Calculations with LDA in VASP were used to find at which pressure the lattice parameter a of LaScO3 (R-3c) came to 5.6658 Å, within 0.0020 Å. The available settings were limited to 0, 2, 4 and 6 GPa, and no runs were made at other values.

At 0 GPa, the starting point, the result was 5.6983 Å. 4 GPa was tried next and gave 5.6656 Å. It had been chosen because the value was too high and because pressure usually shortens the lattice parameters. With this value inside the tolerance, the search was complete after two runs. Interpolation between the runs placed the exact value of 5.6658 Å at roughly 3.98 GPa.